# Screening crystals of three elements by minimum direct gap

We want a crystal with a minimum direct gap of 0.865 eV, within 0.200 eV, from a list of 9 crystals of three elements. Method: r2SCAN+rVV10, program: VASP 6.6.1, one candidate per run. The structures used here were relaxed with PBEsol first.

For guidance, the mean atomic mass of each candidate, already known:

| candidate | structure | mean atomic mass (u) |
|---|---|---|
| HfTi3O8 | P2 | 38 |
| Al4Sb3As | P-43m | 69 |
| Al2SiO5 | Pnnm | 20 |
| YTaO4 | P2/c | 56 |
| Ga3Sb2P | I-4m2 | 81 |
| HfTiO4 | R-3m | 48 |
| Cd4HgTe5 | R3m | 129 |
| LiTaO3 | R3c | 47 |
| TaAl3O7 | C222_1 | 34 |

Earlier results for crystals of three elements show that those with a higher mean atomic mass mostly have a smaller minimum direct gap, which helps pick the next candidate.

We started with TaAl3O7. Its minimum direct gap comes out at 3.489 eV.

Since the value exceeds the target, the next candidate is Ga3Sb2P, whose mean atomic mass is higher at 81 u. Its result is 0.457 eV.

Drawing a straight line through the two latest points suggests a mean atomic mass near 75 u. So next is Al4Sb3As (69 u): 1.250 eV.

After three runs, the search ends without a suitable crystal. By the guiding rule and what we've computed, its mean atomic mass should lie between 69 u and 81 u. No untried candidate does. The best we got was 1.250 eV, for Al4Sb3As.